Which of the crystals that contain yttrium has the required density

Among 11 crystals that contain yttrium, we seek one whose density is 5.4 g/cm³, to within 0.1 g/cm³. Each candidate is calculated in turn with LDA, using VASP. For all candidates, the mean atomic mass is known in advance. The values are as follows.

| candidate | structure | mean atomic mass (u) |
|---|---|---|
| YInAg2Te4 | P222_1 | 116 |
| YCuS2O8 | Amm2 | 29 |
| Y3InN4 | Cmmm | 55 |
| YAl3N4 | Pmmm | 28 |
| YScAlN3 | P3m1 | 34 |
| YAgS2O8 | Amm2 | 32 |
| Cs2YAgF6 | Fm-3m | 58 |
| Y3Sc5N8 | Cmm2 | 38 |
| Y3ZnN | Pm-3m | 69 |
| YCu5 | P6/mmm | 68 |
| YScGa10Ni2 | Pmmm | 68 |

Since earlier results for crystals that contain yttrium show that a higher mean atomic mass mostly accompanies a higher density, we let the mean atomic mass guide the choice.

The first calculation, for YAl3N4, yields a density of 4.8 g/cm³. Since the value is too low, the next candidate should have a higher mean atomic mass. We choose Y3Sc5N8 (38 u), which gives 5.2 g/cm³. The result falls short of the target. We therefore turn to Cs2YAgF6, whose mean atomic mass is higher at 58 u, and obtain 5.3 g/cm³. With 5.3 g/cm³, Cs2YAgF6 meets the target of 5.4 g/cm³. The search required three runs.